# Adjusting biaxial strain in the (001) plane to reach a target density in SF6 (Im-3m)

Goal: find the biaxial strain in the (001) plane at which the density of SF6 (Im-3m) equals 2.569 g/cm³ to within 0.008 g/cm³. Method: r2SCAN+D3(BJ) calculations in GPAW 26.7.0. For this question, the set of allowed settings is fixed: 0, +1, +2 and +3 %.

Starting at +1 %, the calculation gives 2.517 g/cm³. The next run uses 0 % and gives 2.571 g/cm³. This choice follows from two facts: the value so far is too low, and stretching a crystal usually lowers its density. The result meets the target of 2.569 g/cm³ within the tolerance. The search stops here.